A crystal with a chosen minimum direct gap among crystals that contain antimony

Among 9 crystals that contain antimony, we search for a minimum direct gap of 0.811 eV, with a tolerance of 0.080 eV. The minimum direct gap is calculated for one candidate after another, with PBEsol in Quantum ESPRESSO. The following table gives the formation energy of every candidate, taken from earlier calculations.

```json
[
  {"candidate": "LaSb5O12", "structure": "R-3m", "formation energy (eV/atom)": -1.7416},
  {"candidate": "ScGaSb2", "structure": "P3m1", "formation energy (eV/atom)": -0.2209},
  {"candidate": "B2SbP", "structure": "P3m1", "formation energy (eV/atom)": 0.1276},
  {"candidate": "AlGa3SbAs3", "structure": "Cm", "formation energy (eV/atom)": -0.2666},
  {"candidate": "Al5SbAs2P2", "structure": "R3m", "formation energy (eV/atom)": -0.3871},
  {"candidate": "Li5SbO", "structure": "F-43m", "formation energy (eV/atom)": -0.9167},
  {"candidate": "TaSbO5", "structure": "Pmc2_1", "formation energy (eV/atom)": -2.0477},
  {"candidate": "Li3SbS3", "structure": "R3c", "formation energy (eV/atom)": -0.9676},
  {"candidate": "Al2Ga2SbP3", "structure": "Pm", "formation energy (eV/atom)": -0.3666}
]
```

I used a trend from earlier results for crystals that contain antimony. In these, a higher formation energy mostly comes with a smaller minimum direct gap.

Our first candidate is Al2Ga2SbP3, with a calculated minimum direct gap of 0.539 eV. This is too low. So we pick a crystal with a lower formation energy: Al5SbAs2P2, with −0.3871 eV/atom. It gives 0.657 eV. Since the result is too low, we look for a lower formation energy. Li5SbO has −0.9167 eV/atom. Its result is 0.818 eV. It meets the target within the tolerance. The search needed three runs to find this crystal.